Solving for biaxial strain in the (010) plane at a prescribed band gap of TaVO5 (P2_1/m)

We seek the biaxial strain in the (010) plane that brings the band gap of TaVO5 (P2_1/m) to 1.997 eV, within 0.020 eV, using LAK calculations in VASP. The crystal structures were relaxed beforehand with r2SCAN. Runs can be made only at -3, -1.5, 0, +1.5 and +3 %.

First result, at 0 %, is 1.931 eV. Since the value is too low and one run cannot show the direction, the next run is at −3 %. It gives 1.740 eV.

Estimate (straight line, last two runs): +1.0 %. Available setting closest to it: +1.5 %, with 2.000 eV. The target is 1.997 eV, and this result is within the tolerance. Total: three runs.